## Candidates from crystals that contain rubidium with a target density

Which of 9 crystals that contain rubidium has a density of 4.15 g/cm³, within 0.10 g/cm³? The density is calculated for one candidate at a time with r2SCAN+SOC in the unnamed plane-wave code.

The following table gives the known mean atomic mass of every candidate.

```
candidate           mean atomic mass (u)
RbBr (CsCl type)                    82.7
RbBiO2 (R-3m)                       81.6
Rb2PtCl6 (Fm-3m)                    64.3
CsRbPtCl6 (F-43m)                   69.6
RbLi2Au3 (P-3m1)                   115.0
Rb2LiAu3 (P-3m1)                   128.1
CsRbBr2 (P4/mmm)                    94.5
RbBiTe2 (P6_3/mmc)                 137.4
RbTlTe2 (P6_3/mmc)                 136.3
```

The choice follows a trend seen in earlier results for crystals that contain rubidium: where the mean atomic mass is higher, the density is mostly higher. Starting with RbTlTe2 gives a density of 5.96 g/cm³. This is too high, so the next candidate has a lower mean atomic mass: CsRbBr2, with 94.5 u. It gives 4.16 g/cm³. It matches the target of 4.15 g/cm³. Search complete after two runs.